**Search over biaxial strain in the (010) plane for a chosen effective hole mass of WMoSe3S (Pmn2_1)**

For WMoSe3S (Pmn2_1), the biaxial strain in the (010) plane giving an effective hole mass of 0.846 mₑ, to within 0.007 mₑ, was sought through a series of calculations with PBE+D3(BJ) in VASP. At no setting other than -1, -0.5, 0, +0.5 and +1 % was a run possible.

The search began at -1 %, where the calculation gave 0.894 mₑ. At the outermost setting, the first run had returned a value above the target. The search continued on the one remaining side with -0.5 %, which gave 0.859 mₑ. The result had moved toward the target without reaching it, so +0.5 %, further in the same direction, was tried next and gave 0.801 mₑ. With the target between the values found at -0.5 % and +0.5 %, a run at 0 %, within that range, followed and gave 0.824 mₑ. The results for the neighbouring settings -0.5 % and 0 % lay on either side of 0.846 mₑ, and both were outside the tolerance. The closest was 0.859 mₑ, obtained with -0.5 %. Interpolating linearly between the two results gave about -0.31 % for the target.